The goal is a band gap of 5.19 eV, within 0.10 eV. There are 9 crystals of space group C2 that contain oxygen to choose from, and each is calculated with HSE06@PBE in GPAW 26.7.0 only when needed. Before these calculations, the structures had been relaxed with another method, PBE. The mean atomic mass of each candidate is already known and is listed below:

```
candidate     mean atomic mass (u)
RbLiBi2O4                       72
RbNaBi2O4                       74
HfSi2SnO8                       40
LuYSi2O7                        39
LaYNb2O8                        45
Na2HfWO6                        50
CsRbTl2Bi4O8                    99
HfSiGe2O8                       40
RbKBi2O4                        76
```

Among crystals of space group C2 that contain oxygen, earlier results show that a higher mean atomic mass mostly goes with a smaller band gap. We use this to choose the next candidate.

The search begins with RbNaBi2O4, whose band gap is 3.15 eV. With the value below the target, HfSi2SnO8 is chosen for its lower mean atomic mass of 40 u. It yields 5.17 eV. That is within the tolerance, so this crystal is the answer, found after two runs.